## Screening of crystals of space group I4/mmm that contain oxygen for a given minimum direct gap

Which of 16 crystals of space group I4/mmm that contain oxygen has a minimum direct gap of 2.311 eV, within 0.100 eV? Minimum direct gap is calculated for one candidate at a time with PBE in VASP. Before the property calculations, each structure was relaxed with PBEsol.

Each candidate is listed with its known mean atomic mass.

| candidate | mean atomic mass (u) |
|---|---|
| Ba2Zn3As2O2 | 72.52 |
| La2MgO4 | 52.30 |
| Sr2TiO4 | 41.01 |
| SiO2 | 20.03 |
| Mg2ZnO3 | 27.00 |
| Mg3Zn2O5 | 28.37 |
| Zr2Pb3O7 | 76.34 |
| K2HgO2 | 62.16 |
| Ta2O5 | 63.13 |
| Na2HgO2 | 55.71 |
| Sr2SnO4 | 51.14 |
| Ba2Ca3As2O2 | 64.08 |
| Sr4Sb2O | 87.14 |
| Na2BeO2 | 17.40 |
| Mg2CdO3 | 34.84 |
| Sr2HfO4 | 59.68 |

Among crystals of space group I4/mmm that contain oxygen, a higher mean atomic mass has mostly gone with a smaller minimum direct gap in earlier results, and the search uses this.

Sr2HfO4 is calculated first. Result: 3.832 eV.

The result exceeds the target. The next choice, Zr2Pb3O7, has a higher mean atomic mass of 76.34 u and gives 2.104 eV.

Linear estimate from the last two results: mean atomic mass ≈ 74.34 u. Nearest remaining candidate: Ba2Zn3As2O2 (72.52 u), result 0.386 eV.

For Ba2Zn3As2O2, the deviation from the target increased despite the trend in mean atomic mass. The rule of thumb does not hold in every case. Since the value is below the target, Ta2O5 is chosen for its lower mean atomic mass (63.13 u). Result: 1.690 eV.

Below target. A candidate with a lower mean atomic mass is taken: K2HgO2, mean atomic mass = 62.16 u, giving 2.350 eV.

The result matches 2.311 eV, so this crystal is the one sought. The search ends after five runs.